Aim: find the biaxial strain in the (001) plane at which Pt4SiGe3 (Pm) has a volume per atom of 18.224 Å³, within 0.010 Å³, using PBE in VASP. Settings are limited to -3.6, -2.4, -1.2 and 0 %.

At −3.6 %, the first run gives 18.110 Å³. The current result is too low. This points to −1.2 %, because stretching a crystal usually gives it more volume, and the run at −1.2 % gives 18.291 Å³. Drawing a straight line through the last two results puts the target near −2.1 %. The closest available setting is −2.4 %, which gives 18.217 Å³. This meets the target of 18.224 Å³ within tolerance, and no further runs are needed.